Selection from crystals of space group R-3m that contain sulfur by formation energy

Candidates: 8 crystals of space group R-3m that contain sulfur. Target: a formation energy of -0.14 eV/atom, within 0.02 eV/atom. Method TPSS, code VASP, one candidate per run. Previously calculated mean nearest-neighbour distance for each candidate:

| candidate | mean nearest-neighbour distance (Å) |
|---|---|
| KBiS2 | 2.9526 |
| RbIrS2 | 2.5920 |
| Ni2SeS | 2.3756 |
| KSbS2 | 2.9000 |
| CdPbS2 | 2.8171 |
| CsIrS2 | 2.6242 |
| KYS2 | 2.8797 |
| Cd2SeS | 2.7820 |

The choice follows a trend seen in earlier results for crystals of space group R-3m that contain sulfur: where the mean nearest-neighbour distance is larger, the formation energy is mostly lower. Run 1 is CsIrS2. Its formation energy is -0.29 eV/atom. The result falls short of the target. Next is a crystal with a smaller mean nearest-neighbour distance, RbIrS2 (2.5920 Å), which gives -0.33 eV/atom. The result for RbIrS2 moved away from the target, against the rule of thumb. Mean nearest-neighbour distance alone does not decide the outcome. The search continues. To bring the value up, Ni2SeS is taken next, with a smaller mean nearest-neighbour distance of 2.3756 Å. It gives -0.15 eV/atom. This is the crystal that was looked for, after three runs.